The question is which biaxial strain in the (0001) plane brings the mean nearest-neighbour distance of GaInSbAs (P3m1) to 2.645 Å within 0.002 Å. I calculate this with MACE-MPA-0 in MACE. My calculations cover -3.6, -2.4, -1.2 and 0 % and nothing else.

I start at 0 %, which gives 2.660 Å. The value so far is too high. Since stretching a crystal usually moves its atoms apart, I moved to -2.4 %, which gave 2.632 Å. A linear estimate from the last two runs puts the target near -1.3 %, so I run at -1.2 %, the closest available setting. It gives 2.646 Å. With this, the search is done. The result is within the tolerance, and it took three runs.